One at a time, candidates from 12 crystals that contain titanium are calculated with MACE-MPA-0 in MACE, until one shows a density of 7.1 g/cm³ within 0.2 g/cm³.

The candidates and their known mean atomic mass are as follows:

| candidate | structure | mean atomic mass (u) |
|---|---|---|
| HfTiNi2Si4 | Pm | 57 |
| Ti2MoSi4Ge2 | C222 | 50 |
| ZrTiGe4O12 | C2 | 35 |
| TiPt3Si3Ge | Pm | 99 |
| ZrTiSiSnO8 | P-1 | 34 |
| SrTiNi2Sb2 | R3m | 83 |
| PbTiO3 | P4mm | 61 |
| Hf2TiNbSi8 | Pmm2 | 60 |
| ZrHfTiN3 | P3m1 | 60 |
| TiSiGeO6 | P2 | 27 |
| HfTi2N3 | I4/mmm | 53 |
| Ba2TiRuO6 | Amm2 | 52 |

Earlier results for crystals that contain titanium show that those with a higher mean atomic mass mostly have a higher density. This guides the choice of the next candidate. The calculation for TiPt3Si3Ge, the first candidate, gives 10.5 g/cm³. That is too high, so a crystal with a lower mean atomic mass comes next: PbTiO3, whose mean atomic mass is 61 u. It gives 7.0 g/cm³. This is the crystal the search was looking for, found after two runs.